Longitudinal speed of sound among crystals of space group R3m that contain oxygen

For 12 crystals of space group R3m that contain oxygen, the longitudinal speed of sound is calculated successively with SevenNet-l3i5 in SevenNet 0.13.0 until one is found with a value of 2.9 km/s, within 0.1 km/s. The volumes per atom of the candidates are known from previous calculations and are given below.

| candidate | volume per atom (Å³) |
|---|---|
| HfPbO2F2 | 14.229 |
| Mg3AlInO6 | 11.820 |
| Zn3Cu2O5 | 12.132 |
| MgAlInO4 | 11.540 |
| MgZnO2 | 12.332 |
| Sc2ZnO4 | 12.605 |
| ScGaCuO4 | 11.607 |
| HgGeSnO | 24.596 |
| MnGaInO4 | 12.635 |
| Zr2Hf3NO4 | 12.277 |
| ScInCdO4 | 14.230 |
| Mg2ZnCdO4 | 10.724 |

Prior results for crystals of space group R3m that contain oxygen suggest that the longitudinal speed of sound is mostly lower where the volume per atom is larger, and the search makes use of this relation.

The initial candidate, Mg3AlInO6, gives a value of 7.2 km/s. The value lies above the target. The next candidate is therefore HgGeSnO, with a larger volume per atom of 24.596 Å³, and its calculation yields 2.9 km/s. This crystal thus satisfies the condition of the search, which ends here.